The question here is what pressure brings the volume per atom of Se (P3_221) to 23.177 Å³, to within 0.060 Å³. Calculations with PBE+D3(BJ) in the unnamed plane-wave code answer it. The settings we could run are 0, 0.5, 1 and 1.5 GPa. Nothing in between was computed.

At 0 GPa the result is 24.485 Å³. Pressure lowers the volume per atom. Given that the value is too high, 0.5 GPa is the sensible next setting, and it gives 23.982 Å³. The last two runs, joined by a straight line, hit the target at roughly 1.30 GPa. 1.5 GPa is the nearest setting I can use, and it gives 23.197 Å³. Close enough to the target of 23.177 Å³. Done after three runs.

Below is the full list of runs, in the order I made them.

```
pressure (GPa)  volume per atom (Å³)
0                             24.485
0.5                           23.982
1.5                           23.197
```